# A search over crystals that contain aluminium for a chosen formation energy

The task is to find, among 10 crystals that contain aluminium, a crystal whose formation energy is 0.1449 eV/atom to within 0.0300 eV/atom. Each candidate is calculated in turn with PET-OMat-S, using UPET 0.3.1.

The following table shows the mean nearest-neighbour distance for each candidate, as obtained in earlier calculations.

```json
[
  {"candidate": "AlGa5As2P4 (P3m1)", "mean nearest-neighbour distance (Å)": 2.3771},
  {"candidate": "Al6GaBN8 (F-43m)", "mean nearest-neighbour distance (Å)": 1.8181},
  {"candidate": "Al2NiRu (Heusler)", "mean nearest-neighbour distance (Å)": 2.5505},
  {"candidate": "AlIn2 (I4/mmm)", "mean nearest-neighbour distance (Å)": 3.1195},
  {"candidate": "AlGa3As2P2 (P3m1)", "mean nearest-neighbour distance (Å)": 2.4161},
  {"candidate": "Ti3TaAl6Ni2 (P2/m)", "mean nearest-neighbour distance (Å)": 2.5818},
  {"candidate": "TiTaAl2 (P2/m)", "mean nearest-neighbour distance (Å)": 2.8656},
  {"candidate": "MnAlCoCu (P4mm)", "mean nearest-neighbour distance (Å)": 2.4983},
  {"candidate": "NbAl2Co8W (P3m1)", "mean nearest-neighbour distance (Å)": 2.4320},
  {"candidate": "AlGaBi2 (R3m)", "mean nearest-neighbour distance (Å)": 2.7979}
]
```

Earlier results for crystals that contain aluminium show that those with a larger mean nearest-neighbour distance mostly have a higher formation energy, and we use this to guide the choice of candidates. The first candidate is TiTaAl2, and the calculation gives -0.1434 eV/atom. Because the value is below the target, we look for a larger mean nearest-neighbour distance and take AlIn2 (3.1195 Å). Its result is 0.1359 eV/atom. This matches the target of 0.1449 eV/atom, so the search stops after two runs.